This section describes how I searched for the biaxial strain in the (110) plane at which the density of Cu2Ir (I4/mmm) equals 14.40 g/cm³ within 0.01 g/cm³, with calculations at the PBEsol level in Quantum ESPRESSO. Only -1.5, -1, -0.5 and 0 % can be used as settings.

The first run, at 0 %, gives 14.30 g/cm³.
I found the value to be too low. As stretching a crystal usually lowers its density, the next setting to try was −0.5 %, and it gave 14.36 g/cm³.
A linear estimate from the last two points gives about −0.83 %, so I chose the nearest available setting, −1 %. This yields 14.43 g/cm³.
The neighbouring settings −1 % and −0.5 % give results on either side of the target of 14.40 g/cm³, and no setting between them is available. Neither result lies within the tolerance. The closest is −1 %, with 14.43 g/cm³, and a straight line through both results meets the target near −0.79 %.